### Control of the mean nearest-neighbour distance of Hg2SeS (Cm) by biaxial strain in the (001) plane

We searched for the biaxial strain in the (001) plane at which the mean nearest-neighbour distance of Hg2SeS (Cm) equals 2.579 Å to within 0.001 Å. All runs used Stillinger-Weber as implemented in LAMMPS 22 Jul 2025. Runs can be performed at -1.2, 0, +1.2 and +2.4 %, and at no other setting.

A first calculation at 0 % yielded 2.562 Å. So far the result is too low. It is known that stretching a crystal usually moves its atoms apart. The search therefore moves to +1.2 %. There the value is 2.571 Å. Drawing a straight line through the last two results gives about +2.3 % for the target. The closest setting available, +2.4 %, gave 2.579 Å. This meets the tolerance. In total, the search required three runs.